**Selection among crystals that contain oxygen by volume per atom**

The task is to find, among 11 crystals that contain oxygen, one with a volume per atom of 11.3 Å³ ± 0.4 Å³. The candidates are calculated one after another with MS1 in VASP.

The following table gives the known mean atomic mass of every candidate.

```
candidate  structure  mean atomic mass (u)
Ba3Tl2O6      I4/mmm                 83.34
GeO2            Pa-3                 34.88
Si3GeN4O2         P1                 24.49
SnO2            Pa-3                 50.24
RuO2          rutile                 44.36
GdGa3O6         C2/m                 46.24
SiO2            Pa-3                 20.03
Sr3SiO          Imma                 61.39
PbO2            Pa-3                 79.73
Si3GeO8         Pmmm                 23.74
ZrO2        P4_2/nmc                 41.07
```

Among crystals that contain oxygen, earlier results show a common trend: the higher the mean atomic mass, the larger the volume per atom, in most cases. This trend directs the search.

The first candidate is GdGa3O6. Its volume per atom comes out as 12.6 Å³. The value is too high. Moving to a lower mean atomic mass, we calculate ZrO2, whose mean atomic mass is 41.07 u, and obtain 11.5 Å³. With a result this close to 11.3 Å³, this crystal is the one looked for, and the search is complete.